## Matching a required band gap within crystals that contain zirconium

Candidates: 14 crystals that contain zirconium. The band gap of each is calculated in turn with revTPSS in VASP until one reaches 1.63 eV within 0.20 eV. Before these calculations, all structures had been relaxed with PBEsol.

For guidance, the already known mean atomic mass of the candidates is tabulated below.

```
candidate,mean atomic mass (u)
ZrHfSn2O6 (P4/mmm),60
ZrHf3N4 (Cmmm),85
ZrCuPb2 (P4/nmm),142
ZrCrCN (P4/mmm),42
Mg2ZrHfO6 (P4/mmm),41
ZrWN2 (P-6m2),76
Sr2ZrHfO6 (P4/mmm),54
CaZr3Pb2O9 (P4mm),58
ZrCd2 (I4/mmm),105
ScZr2TlO6 (Amm2),53
Ca2ZrHfO6 (P4/mmm),45
Sr2ZrSnO6 (I4/m),48
Li2ZrSiO5 (P4/nmm),24
ZrSiO4 (Ima2),31
```

Among crystals that contain zirconium, mean atomic mass and band gap mostly move in opposite directions in earlier results: a higher mean atomic mass goes with a smaller band gap. The search uses this. First run: ZrHf3N4, giving 0.00 eV. The result is below the target, so the next candidate has a lower mean atomic mass: ZrHfSn2O6, at 60 u. It gives 1.68 eV. This is the crystal sought, and the search ends.